This search determines the biaxial strain in the plane normal to [001] that brings the shortest interatomic distance of AlN (wurtzite) to 1.866 Å, within 0.002 Å. Calculations use PBEsol and are performed in the unnamed plane-wave code. Runs are available only at the following settings: -3, -2.4, -1.2, -0.6 and 0 %.

Run 1, at 0 %: 1.891 Å. The current result is too high. It is known that stretching a crystal usually moves its atoms apart. Accordingly, -0.6 % is chosen next. Result: 1.885 Å.

A straight line through the last two runs reaches the target at about -2.50 %. The nearest available setting is -2.4 %, which gives 1.865 Å. This is within the tolerance, and the search ends.